I search 10 crystals of two elements for a minimum direct gap of 1.186 eV, within 0.090 eV. Each candidate gets its own PBEsol calculation in FLEUR MaX-R8.1. Before these calculations, r2SCAN serves to relax the crystal structures. For each candidate, the mean atomic mass is already known. The table gives it.

| candidate | structure | mean atomic mass (u) |
|---|---|---|
| SnC | wurtzite | 65.36 |
| InP | wurtzite | 72.90 |
| SiGe2 | I-4m2 | 57.78 |
| Nb2O5 | C2/m | 37.97 |
| ZnS | zinc blende | 48.72 |
| MgS | NiAs type | 28.18 |
| SiGe | Pmma | 50.36 |
| WO3 | P4/ncc | 57.96 |
| CrSi2 | P6_422 | 36.06 |
| GeO2 | Pbcn | 34.88 |

For crystals of two elements, earlier results show the minimum direct gap mostly falling as the mean atomic mass rises. I use this to pick the next candidate.

1. Nb2O5 goes first, at 2.722 eV.
2. The value is too high. Next is WO3, with a higher mean atomic mass of 57.96 u, and it gives 1.164 eV.

It falls within the tolerance, so this crystal is the one, found after two runs.